### Picking one of the crystals that contain cadmium by its maximum zone-centre phonon frequency without LO shift

Out of 9 crystals that contain cadmium, I wanted one whose maximum zone-centre phonon frequency without LO shift came to 530.19 cm⁻¹ within 8.00 cm⁻¹. I ran PBE+D4 calculations in VASP 6.6.1, one candidate after another. The mean nearest-neighbour distance of each candidate was already known from earlier calculations:

| candidate | mean nearest-neighbour distance (Å) |
|---|---|
| CsCdF3 (cubic perovskite) | 2.455 |
| ZnCdSe2 (P3m1) | 2.507 |
| KCdF3 (cubic perovskite) | 2.408 |
| ZnCdO2 (P3m1) | 2.033 |
| Cd2TeSe (P-4m2) | 2.706 |
| CaCdBr4 (P2/m) | 2.827 |
| Cd2TeS (P3m1) | 2.613 |
| CdZnS2 (P3m1) | 2.384 |
| RbCdF3 (cubic perovskite) | 2.425 |

In earlier results for crystals that contain cadmium, the maximum zone-centre phonon frequency without LO shift was mostly lower when the mean nearest-neighbour distance was larger, which I used to pick the next candidate.

1. I started with CsCdF3, which gave 358.42 cm⁻¹.
2. The result was below the target, so the next candidate needed a smaller mean nearest-neighbour distance. I chose ZnCdO2 (2.033 Å), which gave 528.30 cm⁻¹.

ZnCdO2 met the target with 528.30 cm⁻¹, after two runs.